To find a crystal with a maximum zone-centre phonon frequency without LO shift of 700.70 cm⁻¹ (within 30.00 cm⁻¹) among 15 crystals of two elements, I ran CHGNet 0.3.0+D3(BJ) calculations in the chgnet package, one candidate after another.

The mean atomic mass of each candidate, which was already available, is shown in the table that follows.

```json
[
  {"candidate": "MoSe2 (R3m)", "mean atomic mass (u)": 84.63},
  {"candidate": "CdS (wurtzite)", "mean atomic mass (u)": 72.23},
  {"candidate": "InF3 (ReO3 type)", "mean atomic mass (u)": 42.95},
  {"candidate": "TiS3 (P2_1/m)", "mean atomic mass (u)": 36.01},
  {"candidate": "SnS2 (CdI2 type)", "mean atomic mass (u)": 60.94},
  {"candidate": "GeO2 (Pa-3)", "mean atomic mass (u)": 34.88},
  {"candidate": "CO2 (Pbcn)", "mean atomic mass (u)": 14.67},
  {"candidate": "MgTe (zinc blende)", "mean atomic mass (u)": 75.95},
  {"candidate": "Nb2O5 (P2_1/m)", "mean atomic mass (u)": 37.97},
  {"candidate": "GaSe (P-6m2)", "mean atomic mass (u)": 74.35},
  {"candidate": "As2O3 (Fd-3m)", "mean atomic mass (u)": 39.57},
  {"candidate": "NiBr2 (R-3m)", "mean atomic mass (u)": 72.83},
  {"candidate": "HfSe2 (CdI2 type)", "mean atomic mass (u)": 112.14},
  {"candidate": "GaP (zinc blende)", "mean atomic mass (u)": 50.35},
  {"candidate": "K3P (P6_3/mmc)", "mean atomic mass (u)": 37.07}
]
```

Within crystals of two elements, earlier results point to a lower maximum zone-centre phonon frequency without LO shift for those with a higher mean atomic mass in most cases, so I used that as a guide.

The search began with As2O3, giving 574.94 cm⁻¹.

That is too low, so the next candidate had a lower mean atomic mass: TiS3, at 36.01 u. It gave 595.21 cm⁻¹.

The value falls short, which calls for a lower mean atomic mass. GeO2, with 34.88 u, gave 681.81 cm⁻¹.

This crystal fits the target, so no further candidates needed checking.